This entry records a search over pressure for CdTe (zinc blende). The target is a mean nearest-neighbour distance of 2.770 Å, within 0.006 Å, and each run is a Stillinger-Weber calculation in LAMMPS. The available runs cover 0, 1, 2 and 3 GPa and nothing in between.

The first run, at 1 GPa, gives 2.786 Å.

With the value too high, I used what is known from physics: pressure usually brings the atoms closer together. That pointed me to 2 GPa, and the run gave 2.757 Å. This search has no successful setting. Between the neighbouring settings 1 GPa and 2 GPa the result passes the target of 2.770 Å, but neither run lands within the tolerance. I record 2 GPa, at 2.757 Å, as the closest. A straight line between the two results crosses the target at about 1.6 GPa.